I want to know at which pressure the volume per atom of CoCuAg2 (Pmm2) comes to 13.241 Å³, within 0.050 Å³. To find out, I run PBEsol calculations in VASP 6.6.1. I can only run the calculation at the following settings: 0, 3, 6, 9 and 12 GPa.

A run at 3 GPa comes first, and it yields 13.673 Å³. My result is too high at this point. Since pressure lowers the volume per atom, the next setting should be 9 GPa. It gives 13.211 Å³.

This is within the tolerance, so the search ends here. Between the runs, an interpolation places exactly 13.241 Å³ at roughly 8.61 GPa.